The target is a minimum direct gap of 3.201 eV ± 0.004 eV for MgZn2O3 (I-4m2). The biaxial strain in the (100) plane is varied, and each setting is evaluated with HSE06@PBE in GPAW 26.7.0. These calculations start from structures relaxed with a different method, PBEsol. Of all conceivable settings, runs are possible only at -0.5, 0, +0.5 and +1 %.

At 0 %, the first calculation yielded 3.245 eV. The value exceeds the target, and with a single point the direction of change is unknown. A second calculation at -0.5 % gave 3.248 eV.

The step was in the wrong direction. A run at +0.5 %, on the other side, resulted in 3.204 eV. This lies within the tolerance, and the search was completed.

All runs described above are listed in the following table in the order in which they were carried out.

\begin{tabular}{lr}
\hline
strain (\%) & minimum direct gap (eV) \\
\hline
0 & 3.245 \\
-0.5 & 3.248 \\
0.5 & 3.204 \\
\hline
\end{tabular}